To identify which of 15 crystals of three elements has a Debye temperature of 557.5 K, within 20.0 K, candidates are calculated singly with PBEsol in VASP.

Earlier calculations give the following values of mean nearest-neighbour distance for the candidates.

```
candidate         structure  mean nearest-neighbour distance (Å)
CdHg2S3                Imm2                               2.5347
CsAuO                I4/mmm                               2.3417
Co2IrMo              P4/mmm                               2.5798
Ag3BrCl2             I4/mmm                               2.6971
HfTaN2                P-3m1                               2.2372
GdAuSn         half-Heusler                               2.8941
Sc3AlN4                Cmmm                               2.1676
ZnGeO3                 R-3c                               1.7978
LaGaO3     cubic perovskite                               2.0933
In3As2P               I-4m2                               2.5974
CuAuSn               I4/mmm                               2.6675
RbAg3Cl4              Pm-3m                               2.8622
SrCu2O2            I4_1/amd                               1.9527
AlIn2N3               P-3m1                               2.2005
LiSc3Pd4              Im-3m                               2.7779
```

Among crystals of three elements, those with a larger mean nearest-neighbour distance have mostly had a lower Debye temperature in earlier results, and the search uses this as a guide. The search starts with In3As2P, which gives 252.7 K. The value lies below the target, so Sc3AlN4, whose mean nearest-neighbour distance is smaller at 2.1676 Å, is calculated next. It gives 915.5 K. The linear estimate from the last two results is a mean nearest-neighbour distance of about 2.3997 Å. CsAuO, with 2.3417 Å, is the nearest remaining candidate. Its result is 131.1 K. Drawing a straight line through the two latest results gives a mean nearest-neighbour distance of roughly 2.2471 Å. Among the candidates left, HfTaN2 (2.2372 Å) is closest and gives 560.8 K. This crystal therefore meets the criterion, and the search stops after four runs.